Among 10 crystals of space group R3m that contain silicon, is there one whose shear modulus comes to 54.3 GPa, within 2.0 GPa? The shear modulus of each candidate is worked out in turn, using MACE-MPA-0 in MACE 0.3.16.

Here are the candidates alongside their mean nearest-neighbour distance, as found in earlier calculations.

| candidate | mean nearest-neighbour distance (Å) |
|---|---|
| Co2PtRu2Si10 | 2.369 |
| SiSn2Pb | 2.682 |
| TiTaSiC | 2.282 |
| Ga4SiPb | 2.728 |
| SiPb3 | 2.776 |
| TiNbSiC | 2.283 |
| TiVSiC | 2.199 |
| TiCrSiN | 2.146 |
| CoNiPt2Si2 | 2.311 |
| Si3Ge5C2 | 2.163 |

The choice is guided by what earlier results show for crystals of space group R3m that contain silicon: those with a larger mean nearest-neighbour distance mostly have a lower shear modulus.

Beginning with Co2PtRu2Si10, we obtain a shear modulus of 19.3 GPa.

To bring the value up, the next choice has a smaller mean nearest-neighbour distance: TiCrSiN, at 2.146 Å, giving 66.2 GPa.

From the last two results, the linear estimate is a mean nearest-neighbour distance of about 2.203 Å. TiVSiC comes nearest among those not yet tried, with 2.199 Å, and gives 71.4 GPa.

Here the rule of thumb fails: the value for TiVSiC moves away from the target, so the mean nearest-neighbour distance cannot be all that matters. The search carries on. Since the value is above the target, a crystal with a larger mean nearest-neighbour distance comes next. CoNiPt2Si2, whose mean nearest-neighbour distance is 2.311 Å, yields 53.5 GPa.

With that result, the search has found its crystal, after four runs.